## Screening the volume per atom of crystals that contain titanium

The search covers 13 crystals that contain titanium, looking for a volume per atom of 17.3 Å³ with a tolerance of 0.3 Å³. Each candidate is calculated separately with GFN1-xTB in tblite 0.8.0.

Each candidate comes with a known mean atomic mass, listed here.

| candidate | structure | mean atomic mass (u) |
|---|---|---|
| Ti2CN | R-3m | 30.44 |
| HfTi5N6 | C2/m | 41.82 |
| Ti3C2 | P6_3/mmc | 33.52 |
| Ti3SiS8 | C2/m | 35.68 |
| Ti4MoC5 | R-3m | 34.75 |
| TiS2 | fluorite | 37.33 |
| ZrTi7N8 | P2/m | 33.65 |
| Ti3VC4 | I4/mmm | 30.32 |
| HfTi3Se8 | Cm | 79.49 |
| TiW2MoS8 | P3m1 | 64.00 |
| Ti3WC4 | R-3m | 46.94 |
| TiVC2 | Fd-3m | 30.71 |
| Ti2VC3 | Immm | 30.45 |

For crystals that contain titanium, earlier results link a higher mean atomic mass with a larger volume per atom in most cases, which indicates where to look next.

Calculation starts with HfTi5N6, whose volume per atom comes out at 9.3 Å³. The next candidate, TiW2MoS8, has a higher mean atomic mass of 64.00 u, chosen because the last result was too low. Its result is 17.1 Å³. This is the crystal sought, and the search ends.